Here we search among 10 crystals that contain aluminium for an effective hole mass of 0.12 mₑ. A result within 0.02 mₑ counts as a match. We calculate the candidates one after another with r2SCAN in GPAW 26.7.0. The crystal structures used here were relaxed beforehand with a different method, PBE.

Here are the candidates together with their band gaps, taken from earlier calculations.

| candidate | structure | band gap (eV) |
|---|---|---|
| Al3SbAs2 | P3m1 | 1.07 |
| Al3GaIn2N6 | P31m | 1.87 |
| ScAlGa2N4 | P3m1 | 2.89 |
| Al2SeS | Pmn2_1 | 2.06 |
| AlAgTe2 | I-42d | 1.54 |
| AlGaInN3 | Cc | 2.02 |
| AlInCdTe4 | I-4 | 1.67 |
| AlGa2In3As4P2 | C222 | 0.73 |
| Al5GaN6 | R3 | 4.26 |
| AlGa4P5 | I-4 | 1.97 |

When we choose among the candidates, a pattern from earlier results helps. In crystals that contain aluminium, those with a larger band gap mostly also have a larger effective hole mass.

1. To begin, we calculate AlAgTe2 and obtain an effective hole mass of 0.32 mₑ.
2. The result is above the target. Moving to a smaller band gap leads to AlGa2In3As4P2, whose band gap is 0.73 eV. The calculation gives 0.12 mₑ.

This lies close enough to 0.12 mₑ, so the search ends with this crystal after two runs.